This search covers 10 point defects in crystals that contain phosphorus. We seek a substitution energy of -0.46 eV within 0.09 eV. Each candidate is calculated in turn with PET-OMat-S in UPET 0.3.1. The table lists the distance to the site's neighbours of each candidate, taken from earlier calculations.

```
candidate,crystal structure,defect,mean distance to neighbours (Å)
TiMoP2,Imm2,"Cl-doped, cell of 36 atoms",2.54
Ga5As4P,Cm,"Si-doped, cell of 50 atoms",2.39
Al4SbAs2P,R3m,"Ge-doped, cell of 32 atoms",2.46
Al2Ga2As3P,Pm,"Fe-doped, cell of 32 atoms",2.40
Ga5InAs5P,P3m1,"S-doped, cell of 36 atoms",2.53
Ga3As2P,Cm,"Ge-doped, cell of 36 atoms",2.43
CoP,Pnma,"Cu-doped, cell of 32 atoms",2.49
CdGeP2,R3m,"In-doped, cell of 28 atoms",2.64
In4SbAsP2,P-42m,"Te-doped, cell of 32 atoms",2.89
In4As3P,R3m,"C-doped, cell of 32 atoms",2.26
```

For point defects in crystals that contain phosphorus, distance to the site's neighbours and substitution energy mostly move in opposite directions in earlier results. A larger distance to the site's neighbours therefore suggests a lower substitution energy. A first calculation, for Cl-doped TiMoP2, gives 1.55 eV. Since the value is too high, we try Te-doped In4SbAsP2. Its distance to the site's neighbours of 2.89 Å is larger. The result is -0.54 eV. This is the crystal sought. In total, two runs were made.